To find a crystal with a maximum zone-centre phonon frequency without LO shift of 257.90 cm⁻¹, within 20.00 cm⁻¹, among 13 crystals that contain gallium, the candidates are calculated successively with PET-MAD-S 1.6 in UPET. Each candidate is listed below with its mean atomic mass, which does not need to be calculated.

| candidate | structure | mean atomic mass (u) |
|---|---|---|
| AlGa3Sb2P2 | Amm2 | 68 |
| GaIn3Sb4 | Pmm2 | 113 |
| Ga2In2AsN3 | Pm | 61 |
| AlGaInN3 | I4mm | 42 |
| GaInBiSb | R3m | 129 |
| Ga2Ag2Te3Se | Fmm2 | 102 |
| K2Ga3Cd3 | R3m | 78 |
| GaIn2Bi3 | Imm2 | 154 |
| Ga5SbAs2P2 | Imm2 | 68 |
| Ga5In3C6 | Pm | 55 |
| Al3Ga4P7 | R3m | 41 |
| AlGaAg2Se4 | I-4 | 79 |
| ScAl4Ga3N8 | Pm | 30 |

The choice is guided by a trend in earlier results for crystals that contain gallium: those with a higher mean atomic mass mostly show a lower maximum zone-centre phonon frequency without LO shift.

Ga5SbAs2P2 is calculated first and gives 354.28 cm⁻¹.

Since the value exceeds the target, the next candidate should have a higher mean atomic mass. The choice falls on AlGaAg2Se4 (79 u), which gives 338.71 cm⁻¹.

A straight line through the last two results places the target at a mean atomic mass of about 136 u. Of the remaining candidates, GaInBiSb comes closest, with 129 u, and gives 186.52 cm⁻¹.

On a linear estimate, the target should be met at a mean atomic mass near 106 u. Ga2Ag2Te3Se, with a mean atomic mass of 102 u, is the nearest of the remaining crystals and gives 258.70 cm⁻¹.

This identifies the crystal sought, and the search concludes after four runs.